**Search over biaxial strain in the (110) plane for a target mean nearest-neighbour distance of IrO2 (rutile)**

The biaxial strain in the (110) plane is sought at which the mean nearest-neighbour distance of IrO2 (rutile) comes to 1.9841 Å, to within 0.0007 Å. Runs use PBE with the unnamed plane-wave code. Calculations are available only at 0, +0.5, +1 and +1.5 %.

At +1.5 %, the starting point, the result is 1.9890 Å. The last result is too high. As stretching a crystal usually moves its atoms apart, the next candidate is +0.5 %, whose run gives 1.9798 Å. Drawing a straight line through the last two runs puts the target near +0.97 %. The closest available setting is +1 %, which gives 1.9844 Å. The result meets the target of 1.9841 Å within the tolerance. The search is complete.